We are given 11 crystals of space group Pmm2. We look for one whose effective electron mass equals 0.350 mₑ to within 0.020 mₑ. Each candidate is calculated separately with PBE in VASP.

The table lists the band gap of each candidate. These values come from earlier calculations.

```
candidate     band gap (eV)
ZnCdTe2                0.73
Ta3NbO10               1.79
Zn4PTe2Br              0.81
BaZr2PbO6              3.32
KNaLa2Sn4O12           1.23
KLuTeSe                1.80
ZrHf2SnO8              2.44
AuSn2SbO6              0.46
GdScO3                 1.53
YScAl2Ga2N6            1.49
Ba2SrZr3O9             3.17
```

For crystals of space group Pmm2, earlier results link the band gap to the effective electron mass. A larger band gap mostly comes with a larger effective electron mass. The search follows this trend. Step 1: calculate Ta3NbO10. The result is 0.587 mₑ. The result exceeds the target. The next candidate should have a smaller band gap. We take Zn4PTe2Br, whose band gap is 0.81 eV, and obtain 0.117 mₑ. A straight line through the last two results puts the target at a band gap of about 1.30 eV. Of the remaining crystals, KNaLa2Sn4O12 comes nearest, with 1.23 eV. It gives 0.197 mₑ. The last result lies below the target. We pick GdScO3, since its band gap of 1.53 eV is larger. Its result is 0.714 mₑ. We draw a straight line through the last two results. It reaches the target near a band gap of 1.32 eV. The closest candidate left is YScAl2Ga2N6 (1.49 eV), which gives 0.344 mₑ. This lies within the tolerance. The search therefore stops at this crystal.